Out of 8 crystals of space group P6_3mc that contain carbon, I wanted one whose band gap came to 1.13 eV within 0.04 eV. I ran PBEsol calculations in SIESTA, one candidate after another. The structures were not relaxed in these runs, as that had already been done with PBE.

Each candidate's mean atomic mass was known in advance and is given here.

| candidate | mean atomic mass (u) |
|---|---|
| HfSiC2 | 57.65 |
| ScNbInC | 66.17 |
| NbSiC2 | 36.25 |
| MoSiC2 | 37.01 |
| ZrSiC2 | 35.83 |
| TiSiC2 | 24.99 |
| NbGaC2 | 46.66 |
| GePb2C | 124.76 |

I relied on a trend seen in earlier results for crystals of space group P6_3mc that contain carbon: a higher mean atomic mass mostly came with a smaller band gap.

My first pick was NbGaC2, with a result of 0.27 eV. The result was below the target, so the next candidate needed a lower mean atomic mass. I chose TiSiC2 (24.99 u), which gave 1.13 eV. With this crystal inside the tolerance, the search was complete after two runs.